## Search across crystals that contain germanium for a given effective hole mass

Among 15 crystals that contain germanium, we look for one whose effective hole mass lies within 0.06 mₑ of 1.58 mₑ. The calculations use VASP 6.6.1 at the PBEsol level, one candidate at a time. For reference, the table below lists the band gap of every candidate, taken from earlier calculations.

```
candidate      structure  band gap (eV)
Ti2Pt2SiGe         P-4m2            0.9
GeSnSe4              I-4            1.1
HfSiGe2O8           C2/m            2.4
Si4GeSn              P-1            0.4
NaSrLiGeS4           I-4            2.4
Si11Ge3             Imm2            0.4
Ba3Al3SiGe2H3         R3            0.6
Zr3HfPt4Ge4        P-43m            1.2
HfSiGe2N4O2           P1            3.1
CsRbGe2I6             Pm            2.0
Si2GeN4              R3m            2.5
CsGeF3               R3c            4.1
Hf4PdPt3Ge4        P-43m            0.9
ZrHfSiGeO8          Imm2            1.4
Mg2GeSnAs4           I-4            0.6
```

Earlier results for crystals that contain germanium show that those with a larger band gap mostly have a larger effective hole mass, and this guides the choice of the next candidate. First, HfSiGe2N4O2 is calculated, giving 3.61 mₑ. As the value exceeds the target, a crystal with a smaller band gap is chosen next. This is Ba3Al3SiGe2H3, at 0.6 eV, and the result is 0.66 mₑ. The last two results, joined by a straight line, indicate a band gap of around 1.4 eV. The closest candidate still available is ZrHfSiGeO8 (1.4 eV). Its result is 1.62 mₑ. With this result inside the tolerance, the crystal sought has been found.